The workflow calculates the band gap of 9 crystals that contain zirconium, one at a time. It stops when a result lies within 0.100 eV of 3.028 eV. The calculations use G0W0@PBE in VASP 6.6.1. The calculations start from structures that had already been relaxed with PBE+D3(BJ). The table below gives the known mean atomic mass of each candidate.

```
candidate	structure	mean atomic mass (u)
ZrMoTeO8	P3m1	40.25
ZrBrN	Pmmn	61.71
ZrHf2TiS8	P2/m	62.71
ZrMo2O8	P-3m1	37.37
ZrPbN2	P3m1	81.61
ZrTiS6	Pm	41.43
ZrNCl	Pmmn	46.89
ZrIN	Pmmn	77.38
ZrHfSi2O8	Amm2	37.82
```

In earlier results for crystals that contain zirconium, the mean atomic mass and the band gap mostly move in opposite directions. Candidates with a higher mean atomic mass are therefore expected to have a smaller band gap. This guides the choice.

Candidate one is ZrMo2O8. It yields 4.940 eV. The result lies above the target. The search moves to a higher mean atomic mass. The next candidate is ZrBrN, with 61.71 u. It yields 2.884 eV. Since the value is too low, the next crystal needs a lower mean atomic mass. ZrNCl has a mean atomic mass of 46.89 u. Its calculated value is 2.960 eV. The target of 3.028 eV is met by this crystal. The search stops after three runs.